We want to find the strain along [100] under uniaxial stress at which SnSiO4 (C2) has a uniaxial stress of 0.73 GPa, give or take 0.07 GPa. To get there we run PBE calculations in VASP 6.6.1. Keep in mind that runs are possible only at -2, -1, +1 and +2 %, and at no other setting.

Starting at -2 %, we get -0.70 GPa. Here the physics tells us where to go: more stretching needs more tensile stress. Our value is too low, so we step to +1 % and get 0.37 GPa.

A straight line through the two most recent points crosses the target at about +2.0 %. Running at the nearest setting, +2 %, gives 0.70 GPa. This result is close enough to the target of 0.73 GPa, which ends the search.